### Determination of the thickness of a hydrogen-capped film with (100) faces that gives SiGe (Pmma) the required minimum direct gap

The question addressed here is which thickness of a hydrogen-capped film with (100) faces gives SiGe (Pmma) a minimum direct gap of 1.137 eV, with a tolerance of 0.030 eV. The answer is obtained from PBE calculations in CP2K. Runs can be carried out at 4, 7.9, 11.9 and 15.8 Å only.

The first run, at 7.9 Å, gives 1.361 eV. The result lies above the target. To establish which way the value moves, a further run is made at 11.9 Å. It yields 1.135 eV. This value agrees with the target of 1.137 eV within the tolerance, so no further run is required.